The task is to find the strain along [111] under uniaxial stress at which NaLiSiH6 (F-43m) has a maximum zone-centre phonon frequency without LO shift of 1859.72 cm⁻¹, within 0.60 cm⁻¹. I use PET-OMAD-S in UPET 0.3.1 for the calculations. Keep in mind that the calculations cover just -0.5, 0, +0.5 and +1 %. Values in between were not computed.

At 0 %, the first result is 1864.65 cm⁻¹.

The value is above the target. With a single run I cannot tell the direction, so I try -0.5 % next and get 1867.70 cm⁻¹.

Drawing a straight line through the last two results, I expect the target near +0.81 %. I run the closest available setting, +1 %, and get 1858.67 cm⁻¹.

The target lies between the results at 0 % and +1 %, so I try +0.5 %, which lies between them. It gives 1861.47 cm⁻¹.

No setting reaches the target within the tolerance. The neighbouring settings +0.5 % and +1 % give results on either side of 1859.72 cm⁻¹, but neither is close enough. The closest is +1 %, with 1858.67 cm⁻¹. A straight line between the two results reaches 1859.72 cm⁻¹ at about +0.81 %.

For reference, I collect every run from the steps above in the following table, in the order in which they were made.

| strain (%) | max. phonon at Γ, no LO shift (cm⁻¹) |
|---|---|
| 0 | 1864.65 |
| -0.5 | 1867.70 |
| 1 | 1858.67 |
| 0.5 | 1861.47 |